### Iron-doped crystals that contain phosphorus screened for a target change in volume per atom

The question is this. Which of 12 iron-doped crystals that contain phosphorus has a change in volume per atom of −1.01 %, within 0.03 %? The change in volume per atom is calculated for one candidate at a time, with MACE-MPA-0 in MACE. The table below gives the distance to the site's neighbours of each candidate, taken from earlier calculations.

| candidate | crystal structure | defect | mean distance to neighbours (Å) |
|---|---|---|---|
| GaP | zinc blende | Fe-doped, cell of 32 atoms | 2.28 |
| InP | zinc blende | Fe-doped, cell of 32 atoms | 2.36 |
| MoP | WC type | Fe-doped, cell of 36 atoms | 2.40 |
| Al4SbP3 | R3m | Fe-doped, cell of 32 atoms | 2.35 |
| AlGa2P3 | P3m1 | Fe-doped, cell of 24 atoms | 2.30 |
| Ga3AsP2 | P3m1 | Fe-doped, cell of 24 atoms | 2.32 |
| AlGa4InP6 | P3m1 | Fe-doped, cell of 36 atoms | 2.31 |
| HgPt5P | P4/mmm | Fe-doped, cell of 28 atoms | 2.86 |
| Ga4As3P | R3m | Fe-doped, −0.5% biaxial strain in the (0001) plane, cell of 32 atoms | 2.37 |
| AlInP2 | I-4m2 | Fe-doped, cell of 32 atoms | 2.38 |
| Al3As2P | P3m1 | Fe-doped, cell of 24 atoms | 2.37 |
| Al3In3As5P | P3m1 | Fe-doped, cell of 36 atoms | 2.46 |

For iron-doped crystals that contain phosphorus, earlier results indicate that the distance to the site's neighbours and the change in volume per atom tend to rise together. This informs which candidate to try.

The search starts with Fe-doped Al3As2P, which gives −0.80 %. Too high. We move to a smaller distance to the site's neighbours and select Fe-doped AlGa4InP6, with 2.31 Å. There the value is −0.78 %. Contrary to the guide, Fe-doped AlGa4InP6 took us further from the target. Evidently the distance to the site's neighbours does not decide everything. We go on. To bring the result down, a crystal with a smaller distance to the site's neighbours is chosen, namely Fe-doped GaP at 2.28 Å, and it yields −0.99 %. With this result the target is met. The search ends here.